The task is to find a band gap of 2.03 eV, within 0.08 eV, among 14 crystals of space group Cm. Candidates are calculated one at a time using PBEsol in the unnamed plane-wave code.

We start from the mean atomic mass of each candidate, already available and shown below.

| candidate | mean atomic mass (u) |
|---|---|
| Zn2PbTe2Se | 112.02 |
| TiTaN2 | 64.21 |
| HfSi2Ge3 | 75.42 |
| ScGa3O6 | 35.01 |
| Ga2In2Sb3As | 101.16 |
| Y3AlGa2In2N8 | 48.43 |
| AlGaAsP | 50.65 |
| Al2Ga2Sb3As | 79.20 |
| Zn3Al2SnO8 | 35.49 |
| Al2Cd3SnO8 | 45.56 |
| ZnGaCuS3 | 49.14 |
| CuAg2C3S3N3 | 37.79 |
| CuAgSi4Sb6 | 84.53 |
| Mg2PbTe2Se | 98.33 |

For crystals of space group Cm, earlier results link a higher mean atomic mass to a smaller band gap in most cases. Candidates are picked with this in mind.

1. The first result, for Zn2PbTe2Se, is 0.39 eV.
2. This is too low, so the next candidate has a lower mean atomic mass: TiTaN2, with 64.21 u. It gives 0.00 eV.
3. Against the rule of thumb, TiTaN2 took the value further from the target. The mean atomic mass alone does not decide the outcome, and we go on. To raise the value, the next candidate has a lower mean atomic mass. This is ScGa3O6 at 35.01 u, giving 2.78 eV.
4. From the last two results, a linear estimate points to a mean atomic mass of roughly 42.89 u. Among those left, Al2Cd3SnO8 is closest with 45.56 u. It returns 0.88 eV.
5. A straight line through the last two results puts the target at a mean atomic mass of about 39.17 u. Of the remaining candidates, CuAg2C3S3N3 comes nearest (37.79 u), and it gives 2.01 eV.

This is within the tolerance, so this crystal is the one sought.